### Which of the crystals of space group Imm2 has the wanted maximum zone-centre phonon frequency without LO shift

The task is to find, among 12 crystals of space group Imm2, one whose maximum zone-centre phonon frequency without LO shift is 703.41 cm⁻¹ to within 20.00 cm⁻¹. Each candidate is calculated separately with PET-OMAD-S in UPET.

Earlier calculations give the mean nearest-neighbour distance of each candidate, as listed in the table below.

```
candidate	mean nearest-neighbour distance (Å)
TaNbC2	2.254
AlGa2AsP2	2.371
Al5SbAs4	2.478
Ti2VCN2	2.062
TiNbMo2	2.684
Ga5SbAs4	2.469
In5SbAs4	2.653
Ta2Nb2VN5	2.123
TiTa2Al8Mo	2.669
Si3Ge4Sn2C	2.352
LuScInN3	2.265
ZnCd2S3	2.390
```

Earlier results for crystals of space group Imm2 show that those with a larger mean nearest-neighbour distance mostly have a lower maximum zone-centre phonon frequency without LO shift. This guides the choice.

The search starts with Al5SbAs4, which gives 356.67 cm⁻¹. This is too low, so the next candidate should have a smaller mean nearest-neighbour distance: Ti2VCN2, with 2.062 Å. It gives 693.51 cm⁻¹. This is the crystal we were looking for, so the search ends here.